The question is which of 12 crystals that contain indium has a maximum zone-centre phonon frequency without LO shift of 320 cm⁻¹, within 20 cm⁻¹. The maximum zone-centre phonon frequency without LO shift is calculated for one candidate at a time with PBE+D3(BJ) in Quantum ESPRESSO 7.5. Values of mean atomic mass, already available for each candidate, are as follows.

| candidate | structure | mean atomic mass (u) |
|---|---|---|
| In2PBr | R3m | 85 |
| LiIn | CsCl type | 61 |
| In4SeS3 | P3m1 | 79 |
| InSbI3Cl3 | P3 | 90 |
| In2SeS | P-3m1 | 85 |
| InSe | C2/m | 97 |
| InBrO | Pmmn | 70 |
| LiInO2 | P4/nmm | 38 |
| InTe | R3m | 121 |
| InP | zinc blende | 73 |
| InS | P6_3/mmc | 73 |
| MgIn2Se4 | spinel | 81 |

Earlier results show a trend for crystals that contain indium: those with a higher mean atomic mass mostly have a lower maximum zone-centre phonon frequency without LO shift. Candidates are chosen with this in mind.

The first crystal taken up is InTe, and its maximum zone-centre phonon frequency without LO shift is found to be 201 cm⁻¹. As the value is too low, a candidate with a lower mean atomic mass is selected, namely InSe, with 97 u. Its result is 212 cm⁻¹. Since the value falls short of the target, the next candidate should have a lower mean atomic mass. The calculation for In2PBr, whose mean atomic mass is 85 u, gives 330 cm⁻¹. The calculation for In2PBr gives 330 cm⁻¹, which meets the target of 320 cm⁻¹. In total, three runs were required.